Calculations with rev-vdW-DF2, performed with CP2K 2026.2, are used to establish at which biaxial strain in the (001) plane the in-plane stress of TiGeO4 (I-4m2) comes to 5.52 GPa within 0.60 GPa. The settings open to calculation are restricted to -2.4, -1.2, +1.2 and +2.4 %.

The first run, at -1.2 %, gives -3.22 GPa. The value obtained so far is too low. Since more stretching needs more tensile stress, the next run is made at +1.2 %, which gives 3.02 GPa.

If the last two runs are joined by a straight line, the target is reached at about +2.2 %. The nearest setting that can be used is +2.4 %, where the value is 5.86 GPa. With this result the target of 5.52 GPa is reached within the tolerance, and the search is ended.

A summary of every run described so far is provided below, with the runs listed in the order in which they were made.

```
strain (%)	in-plane stress (GPa)
-1.2	-3.22
1.2	3.02
2.4	5.86
```